Which of the crystals that contain bismuth has the required elastic constant C33

The task is to find which of 16 crystals that contain bismuth has an elastic constant C33 of 46 GPa, within 7 GPa. The elastic constant C33 is computed with PET-OMat-S in UPET 0.3.1, one candidate at a time. Earlier calculations give the following values of mean nearest-neighbour distance for the candidates:

```
candidate,mean nearest-neighbour distance (Å)
Al2BiP (P3m1),2.50
Al3Ga3BiAs5 (P3m1),2.51
SrHfBi6 (P4/mmm),3.38
GaIn2Bi3 (I-4m2),2.90
InBiN2 (R-3m),2.43
Nb2BiAsS4 (P-3m1),2.55
Ga2InBiAs2 (P3m1),2.61
Bi2TeSe (R-3m),3.11
AgGe2BiP4 (I-4),2.44
Mn2NiAuBi2 (R3m),2.66
Sc2InBi3 (P-6m2),3.04
CoBi (NiAs type),2.69
AlGa2Bi3 (P6_3mc),2.80
Pd2RuBi3 (R-3c),2.79
HfCdBi2 (R-3m),3.24
In2Cu2Bi (P3m1),2.77
```

Earlier results for crystals that contain bismuth show that those with a larger mean nearest-neighbour distance mostly have a lower elastic constant C33. We use this to guide the choice of the next candidate. Starting with Sc2InBi3, we obtain 61 GPa. Since the value is too high, the next choice is Bi2TeSe, whose mean nearest-neighbour distance of 3.11 Å is larger. It yields 44 GPa. This is close enough to the target, and the search among the candidates ends here after two runs.